**Which of the crystals that contain tin has the wanted band gap?**

Among 11 crystals that contain tin, we look for one with a band gap of 3.0 eV, within 0.1 eV. We calculate candidates one by one with PBE in GPAW. The structures come from an earlier relaxation with PBEsol.

Below we list the mean atomic mass of the candidates, known beforehand.

```
candidate      structure  mean atomic mass (u)
SiGeSn2O6             R3                 43.41
Si2GeSnO8             P3                 31.29
SnF2            fluorite                 52.24
CoNiSn2             Pnnm                 88.76
MgSnP2C2            Pmm2                 38.16
Sn4Pb6Te6SeS3         C2                132.94
ZrGeSn2O8            I-4                 44.11
SnPb3S4             Cmmm                108.57
SnO2                Pa-3                 50.24
SnPbTeSe          P4/mmm                133.12
ZnSnN2              R-3m                 53.03
```

The choice follows a trend seen in earlier results for crystals that contain tin. Those with a higher mean atomic mass mostly have a smaller band gap. We begin the search with SiGeSn2O6 and obtain 2.0 eV. That is too low, so we turn to a crystal with a lower mean atomic mass: Si2GeSnO8, with 31.29 u. It gives 3.0 eV. With this crystal the search is complete after two runs, since it is the one we are looking for.